**Matching a required entropy at 298 K among crystals of three elements**

Among 11 crystals of three elements, one with an entropy at 298 K of 22.83 J/(K·mol of atoms), within 0.90 J/(K·mol of atoms), is sought. Calculations use PBEsol in VASP, one candidate per run. Each candidate's mean atomic mass is known in advance:

```
candidate	structure	mean atomic mass (u)
LiScAl6	Fm-3m	27
Y4Bi3As	Pm-3m	132
HfRuSi	Pnma	103
AlIn3Sb4	P-43m	107
LiNi2Si	Heusler	38
TiNbMo2	Heusler	83
GaAl3N4	I-42m	26
CdNi3C	Pm-3m	60
Al4P3N	P-43m	27
Sr3CaF8	Pm-3m	38
CdSnSe2	R-3m	97
```

Earlier results for crystals of three elements mostly pair a higher mean atomic mass with a higher entropy at 298 K. The next candidate is chosen on that basis.

First run: TiNbMo2, giving 30.52 J/(K·mol of atoms).

CdNi3C follows, chosen for its lower mean atomic mass of 60 u. Result: 28.84 J/(K·mol of atoms).

The value is too high. LiNi2Si, whose mean atomic mass is lower at 38 u, gives 22.30 J/(K·mol of atoms).

The target is met within the tolerance, and this crystal ends the search.